The aim is to find the strain along [010] under uniaxial stress at which the mean nearest-neighbour distance of MnFe2Ni9 (Cmmm) equals 2.488 Å to within 0.001 Å. Calculations were performed with MEAM in LAMMPS. Calculations are available only at 0, +0.8, +1.6 and +2.4 %.

Starting at +0.8 %, the calculation gives 2.501 Å. This is above the target. A single run does not show which direction to take, so a second run was made at +1.6 %, giving 2.495 Å. The last two results, connected by a straight line, meet the target at about +2.53 %. At +2.4 %, the closest available setting, the result is 2.488 Å. This value lies within the tolerance of the target, and the search stops here.